# Searching crystals that contain hafnium for a chosen formation energy

Candidates are calculated one after another until one has a formation energy of −1.34 eV/atom, within 0.10 eV/atom. The pool holds 15 crystals that contain hafnium. The method is r2SCAN in the unnamed plane-wave code.

The table below lists one value per candidate. That value is the mean nearest-neighbour distance, taken from earlier calculations.

| candidate | structure | mean nearest-neighbour distance (Å) |
|---|---|---|
| Zr3HfSi4 | Pmmm | 2.72 |
| HfNi3 | R-3m | 2.51 |
| ZrHfPd6 | P4/mmm | 2.82 |
| ZrHfMo2O8 | C222 | 2.03 |
| Hf4TeSe2S5 | Cm | 2.60 |
| ZrHf2TiN2 | Amm2 | 2.17 |
| Zr3HfO8 | Immm | 2.10 |
| HfSnS4 | P2_1/m | 2.54 |
| Hf3C3N8 | Imm2 | 1.55 |
| Hf2RuC | P6_3/mmc | 2.40 |
| Hf2In5 | P4/mbm | 3.05 |
| Hf6Ta | I4/mmm | 3.10 |
| HfTiPb2O6 | Amm2 | 2.03 |
| ZrHfGe2O8 | I-4m2 | 1.81 |
| Sr2HfSnO6 | C2/m | 2.15 |

For crystals that contain hafnium, the mean nearest-neighbour distance and the formation energy tend to rise together. A larger mean nearest-neighbour distance usually means a higher formation energy. The search uses this pattern.

First, ZrHfGe2O8 is calculated. It gives −2.80 eV/atom.

The target is higher. Hence HfNi3 is tried, whose mean nearest-neighbour distance is larger at 2.51 Å. Its value is −0.50 eV/atom.

If the last two results are joined by a straight line, the target corresponds to a mean nearest-neighbour distance of roughly 2.25 Å. Among those not yet calculated, ZrHf2TiN2 (2.17 Å) is nearest, and the result is −1.36 eV/atom.

This result meets the target of −1.34 eV/atom. The search ends with this crystal.